Selection of a crystal with a given elastic constant C11 from crystals of space group I-42d

Among 10 crystals of space group I-42d, a crystal with an elastic constant C11 of 99 GPa (tolerance 2 GPa) is sought. Candidates are calculated one after the other with SevenNet-0 using SevenNet 0.13.0. Values of the volume per atom are available for all candidates from earlier calculations. They are set out in the following table.

| candidate | volume per atom (Å³) |
|---|---|
| ZnBeS2 | 17.1 |
| LiGaSe2 | 24.3 |
| GaAlAs2 | 23.7 |
| GaInAs2 | 26.6 |
| Ga2GeSe | 24.6 |
| MgSiN2 | 10.8 |
| MgSiP2 | 21.2 |
| CdSiP2 | 21.7 |
| MgSiAs2 | 24.1 |
| Ga2GeS | 22.9 |

In earlier results for crystals of space group I-42d, the volume per atom and the elastic constant C11 mostly change in opposite directions: a larger volume per atom is accompanied by a lower elastic constant C11. The choice of candidates follows this trend.

1. The first candidate is LiGaSe2, and its elastic constant C11 comes out as 45 GPa.
2. Since the result is too low, a smaller volume per atom is required. The candidate MgSiP2 (21.2 Å³) gives 106 GPa.
3. A straight line through the last two results puts the target at a volume per atom of about 21.6 Å³. Of the remaining candidates, CdSiP2 comes nearest (21.7 Å³) and gives 99 GPa.

The crystal looked for is thus identified, its result matching the target of 99 GPa.